Among 14 point defects in crystals that contain gallium, which reaches a change in volume per atom of -0.9 % to within 0.1 %? Calculations with UPET at the PET-MAD-S 1.6+D3(BJ) level, one crystal at a time, decide it. From earlier calculations, the candidates have the following distances to the site's neighbours:

| candidate | crystal structure | defect | mean distance to neighbours (Å) |
|---|---|---|---|
| Ga2In5N7 | R3m | 6.67% Ge | 1.8969 |
| GaSb | zinc blende | Te-doped, cell of 32 atoms | 2.7495 |
| Ga3InSe2S2 | P3m1 | 12.5% Sb | 2.5751 |
| GaIn3Se2S2 | P3m1 | As-doped, cell of 32 atoms | 2.5674 |
| GaAlSb2 | R3m | Ge-doped, cell of 64 atoms | 2.4468 |
| GaInO3 | P6_3/mmc | Ge-doped, cell of 30 atoms | 1.8492 |
| LiGaPb2O6 | P-31m | V-doped, cell of 30 atoms | 1.9795 |
| Al4Ga4SbAs7 | Pm | Sn-doped, cell of 32 atoms | 2.6009 |
| Sc2Ga3InN6 | Pm | Al-doped, cell of 24 atoms | 2.0958 |
| AlGa5P2N4 | Cm | 8.33% C | 1.9846 |
| AlGa2InAs4 | R3m | Sb-doped, cell of 32 atoms | 2.5888 |
| GaAlP2 | R3m | 14.3% Ge | 2.3387 |
| Y3Al2GaIn2N8 | Cm | Zr-doped, cell of 32 atoms | 2.2322 |
| Al3Ga2SbAs4 | R3m | Zn-doped, cell of 30 atoms | 2.5001 |

Earlier results show that, for point defects in crystals that contain gallium, the change in volume per atom is mostly larger when the distance to the site's neighbours is larger. This guides which candidate comes next.

For Ga2In5N7 with 6.67% Ge, the first candidate, the result is -1.6 %. Too low. Next is Al-doped Sc2Ga3InN6, with the larger distance to the site's neighbours of 2.0958 Å, giving -0.9 %. The result is within tolerance, so this is the crystal sought, and the search ends after two runs.